Reaching a wanted mean nearest-neighbour distance in Ta3NbN4 (C2) by adjusting the shear strain between [010] and [100]

The question for Ta3NbN4 (C2) is this: at which shear strain between [010] and [100] does its mean nearest-neighbour distance come to 2.2162 Å, within 0.0008 Å? Calculations with SevenNet-0 in SevenNet will tell us. Here the choice is limited: a run can be performed at 0, +1.12, +2.25 and +3.38 %, and at no other setting.

At 0 %, the first calculation gives a value of 2.2319 Å.

A value that is too high at an end of the range tells us which way to go, since settings exist on one side only. The next step is +2.25 %, and this run gives 2.2229 Å.

A straight line through the last two runs reaches the target at about +3.9 %. The nearest available setting is +3.38 %, which gives 2.2166 Å.

This meets the target of 2.2162 Å within the tolerance, which brings the search to an end.